Crystals of three elements: locating a crystal by its band gap

Among 15 crystals of three elements, I searched for a band gap of 3.51 eV within 0.10 eV, running WC in PySCF for one candidate at a time. Geometries come from an earlier relaxation with PBE.

Mean atomic mass is available for all candidates beforehand:

```
candidate	structure	mean atomic mass (u)
Ta2NbSi6	C222	69
Si6GeSn	P-42m	45
HfSnO4	P-4m2	60
In2CdSe4	Aem2	94
BaTiO3	R3m	47
TaSbSe5	Pm	100
SiGeO4	F-43m	27
BaTiO3	P4mm	47
HfSiGe2	P-4m2	88
BaTiO3	cubic perovskite	47
Al5AgSe8	F-43m	62
Si3SnO8	C2	28
Zr2HfO6	P-3m1	51
TiSiC2	P6_3mc	25
GaSbAs2	P-4m2	85
```

Earlier results for crystals of three elements show that those with a higher mean atomic mass mostly have a smaller band gap. That guides the choice here.

The first run, for SiGeO4, gives 4.03 eV. Above target, so the next candidate has a higher mean atomic mass: Si3SnO8 at 28 u. It gives 3.50 eV. That is close enough to 3.51 eV to be within the tolerance, so this crystal is the one sought.